# Effective hole mass screening of crystals of space group P4mm

Goal: pick, from 10 crystals of space group P4mm, a crystal with an effective hole mass of 0.302 mₑ within 0.050 mₑ. The effective hole mass comes from PBEsol runs in VASP, one candidate at a time.

The following table gives the band gap of the candidates, taken from earlier calculations.

<table>
<tr><th>candidate</th><th>band gap (eV)</th></tr>
<tr><td>CaTi3Pb2O9</td><td>1.781</td></tr>
<tr><td>ZrSnO3</td><td>1.267</td></tr>
<tr><td>TiSnO3</td><td>0.882</td></tr>
<tr><td>HfSnO3</td><td>1.316</td></tr>
<tr><td>Ba2BrClF2</td><td>4.934</td></tr>
<tr><td>Cs2Mg2SbP</td><td>0.918</td></tr>
<tr><td>NaNbO3</td><td>1.687</td></tr>
<tr><td>KInBrCl</td><td>2.393</td></tr>
<tr><td>TaNb2SbO10</td><td>1.048</td></tr>
<tr><td>Cs2Ge2Br3Cl3</td><td>0.468</td></tr>
</table>

Within crystals of space group P4mm, a larger band gap mostly means a larger effective hole mass, as earlier results show. This trend steers the selection. The search begins with Cs2Mg2SbP. Its effective hole mass comes out at 0.579 mₑ. Too high. The next choice is Cs2Ge2Br3Cl3, with a smaller band gap of 0.468 eV, and it returns 0.059 mₑ. Fitting a straight line to the last two points gives a band gap of roughly 0.678 eV. Of the remaining crystals, TiSnO3 comes closest at 0.882 eV. It yields 0.458 mₑ. After three runs, the search stops with no hit. The rule that guides it points to a band gap from 0.468 eV to 0.882 eV, and the remaining candidates all lie outside that window. TiSnO3 comes closest, with 0.458 mₑ.